Picking one of the crystals of two elements by its volume per atom

Among 8 crystals of two elements, which one comes to a volume per atom of 12.1 Å³, within 0.6 Å³? To find out, BP86 calculations are run in GPAW 26.7.0, one crystal at a time.

We already have the mean atomic mass for all candidates, as listed here.

| candidate | mean atomic mass (u) |
|---|---|
| PtTe2 (CdI2 type) | 150 |
| AlN (wurtzite) | 20 |
| InAs (wurtzite) | 95 |
| ZnO (wurtzite) | 41 |
| TaS2 (CdI2 type) | 82 |
| GaAs (wurtzite) | 72 |
| CdS (wurtzite) | 72 |
| SiC (wurtzite) | 20 |

Among crystals of two elements, a higher mean atomic mass has mostly gone with a larger volume per atom in earlier results. The search uses this to pick candidates. The first candidate is GaAs, with a volume per atom of 24.2 Å³. Above the target. Next is AlN, with a mean atomic mass of 20 u, which is lower. The calculation gives 10.7 Å³. Too low, so a higher mean atomic mass is wanted next. ZnO, with 41 u, gives 12.2 Å³. That matches the target 12.1 Å³ within the tolerance, and the search ends after three runs.